The question is which biaxial strain in the (110) plane gives Ge (diamond) a density of 5.191 g/cm³, within 0.010 g/cm³. Runs at several settings with PET-OMat-S in UPET 0.3.1 answer it. For reference, the available settings are -3, -2, -1 and 0 %, and no others.

At -3 %, the first calculation yields 5.263 g/cm³.

It is known that stretching a crystal usually lowers its density. With the current value too high, the next setting to try is -2 %, which yields 5.185 g/cm³. This lies within the tolerance, so the search ends after two runs.